**Which of the crystals of space group P3m1 has the minimum direct gap we want**

Out of 11 crystals of space group P3m1, which one has a minimum direct gap of 1.5 eV, within 0.1 eV? We calculate minimum direct gap one candidate at a time with LDA in PySCF. The geometries come from an earlier relaxation with r2SCAN+rVV10. What we do know up front is the mean atomic mass of every candidate:

<table>
<tr><th>candidate</th><th>mean atomic mass (u)</th></tr>
<tr><td>SnPBr</td><td>76.53</td></tr>
<tr><td>GeS</td><td>52.34</td></tr>
<tr><td>ScGeBi3Se7</td><td>108.11</td></tr>
<tr><td>W2Te3Se</td><td>138.24</td></tr>
<tr><td>GeBi3SbTe7</td><td>142.88</td></tr>
<tr><td>ScGe2SbTe5</td><td>105.55</td></tr>
<tr><td>Ge2BiSbTe5</td><td>123.78</td></tr>
<tr><td>Mo2Te3Se</td><td>108.95</td></tr>
<tr><td>ScGeBi3S7</td><td>80.75</td></tr>
<tr><td>InGe2SbTe5</td><td>113.32</td></tr>
<tr><td>PtSn3SeS7</td><td>71.22</td></tr>
</table>

Here's a helpful pattern: among crystals of space group P3m1, the mean atomic mass and the minimum direct gap tend to move in opposite directions. A higher mean atomic mass mostly means a smaller minimum direct gap.

First up is Mo2Te3Se: 0.8 eV.

Since the result is below the target, we pick GeS with its lower mean atomic mass of 52.34 u. That gives 1.5 eV.

So GeS is our crystal, with 1.5 eV. That took two runs.